# Progress on finding the strain along [010] under uniaxial stress that gives Ba3Ti2SnO9 (Pmm2) the wanted volume per atom

Our aim was to locate the strain along [010] under uniaxial stress at which Ba3Ti2SnO9 (Pmm2) has a volume per atom of 13.97 Å³, allowing a deviation of 0.01 Å³, and we did this through a series of MACE-MPA-0 calculations in MACE 0.3.16. Our runs are restricted to 0, +1.5, +3 and +4.5 %, which means any answer must come from among these points.

We began at 0 % and obtained 13.81 Å³.

The value obtained so far was too low, and since stretching a crystal usually gives it more volume, the search moved to +3 %, which gave 13.97 Å³. That is close enough to the target of 13.97 Å³, and no further runs were needed.